**The maximum gap near the Fermi level across gold-doped crystals and the search for a target value**

The target is a maximum gap near the Fermi level of 1.11 eV, within 0.07 eV, among 8 gold-doped crystals. We evaluate the candidates singly with PBEsol in Quantum ESPRESSO. From earlier calculations, the change in volume per atom of each candidate is known:

```
candidate,crystal structure,defect,change in volume (%)
Cd3HgS4,P-43m,"Au-doped, cell of 32 atoms",-0.85
CdS,wurtzite,"Au-doped, cell of 36 atoms",-0.67
TiZnO3,R3c,"Au-doped, cell of 40 atoms",1.69
ZnCl2,I-42d,"Au-doped, cell of 30 atoms",7.79
Mg2TiGeO6,R3,"Au-doped, cell of 40 atoms",2.46
Zn2Cd4Se5S,P3m1,"Au-doped, cell of 36 atoms",0.38
BeF2,P6_222,"Au-doped, cell of 27 atoms",0.67
ScZnInO4,R3m,"Au-doped, cell of 28 atoms",2.02
```

The search draws on earlier results for gold-doped crystals, in which the maximum gap near the Fermi level is mostly larger where the change in volume per atom is larger. For Au-doped ZnCl2, the first candidate, we obtain a maximum gap near the Fermi level of 1.97 eV. Too high. The next candidate, Au-doped Mg2TiGeO6, has a smaller change in volume per atom (2.46 %) and yields 1.11 eV. That matches the target of 1.11 eV, and the search stops after two runs.